### Identifying, among crystals of four elements, a crystal with the required effective hole mass

The question is which of 12 crystals of four elements has an effective hole mass of 0.221 mₑ, to within 0.040 mₑ. The effective hole mass is calculated for one candidate at a time with VASP at the r2SCAN+rVV10 level. The calculations start from structures that had been relaxed with rev-vdW-DF2.

Earlier calculations give the minimum direct gap of each candidate, as listed in the table below.

```
candidate,minimum direct gap (eV)
Ge2Bi2Te4S (R3m),0.965
Ge3SnSe3S (R3m),0.387
Ge2Sb2Te4S (R3m),0.534
ScGe2SbTe5 (P3m1),0.354
SnBiSbTe4 (R3m),0.396
WMoTe2Se2 (P-6m2),0.442
YAlBN3 (Cmcm),1.944
FeTe2C2N2 (C2/m),1.270
WMoSeS3 (Pm),1.686
PtSn2Se2S4 (P-3m1),1.440
GeSn3Se5S3 (P3m1),0.718
GeSnPb2S4 (Pm),1.169
```

Which candidate to try is decided with reference to crystals of four elements, for which earlier work shows that a larger minimum direct gap is mostly accompanied by a larger effective hole mass.

Starting with WMoSeS3, one obtains an effective hole mass of 0.741 mₑ. As the result exceeds the target, the next candidate should have a smaller minimum direct gap. GeSnPb2S4, with 1.169 eV, yields 0.470 mₑ. A linear estimate places the target at a minimum direct gap of about 0.694 eV, and the remaining candidate nearest to it is GeSn3Se5S3, whose minimum direct gap is 0.718 eV. Its result is 0.719 mₑ. Against expectation, GeSn3Se5S3 lies further from the target than before, which shows that the minimum direct gap alone does not decide the outcome. We proceed with the search. The next candidate, ScGe2SbTe5, has a smaller minimum direct gap, namely 0.354 eV, since the last result was too high. Its value is 0.085 mₑ. The two most recent results, taken as lying on a straight line, indicate a minimum direct gap of approximately 0.432 eV. WMoTe2Se2, with 0.442 eV, is closest to this and yields 0.637 mₑ. This is too high, so a crystal with a smaller minimum direct gap is taken next: Ge3SnSe3S, whose minimum direct gap is 0.387 eV. It gives 0.195 mₑ. This is the crystal that was sought, and the search ends after six runs.